# Finding the strain along [1-100] under uniaxial stress that gives La2SO2 (P-3m1) a target mean nearest-neighbour distance

This workflow looks for the strain along [1-100] under uniaxial stress that brings the mean nearest-neighbour distance of La2SO2 (P-3m1) to 2.512 Å, with a tolerance of 0.002 Å. The calculations use PBEsol in VASP 6.6.1. Only the settings -3, -2, -1 and 0 % can be computed.

The starting point is 0 %, and the result there is 2.520 Å. Because stretching a crystal usually moves its atoms apart, and the value so far is too high, the workflow moves to −2 %. This run gives 2.500 Å.

From the last two runs, a linear estimate puts the target at about −0.8 %. The run is made at −1 %, the nearest available setting, and gives 2.512 Å. With this result inside the tolerance, the workflow stops, having used three runs in total.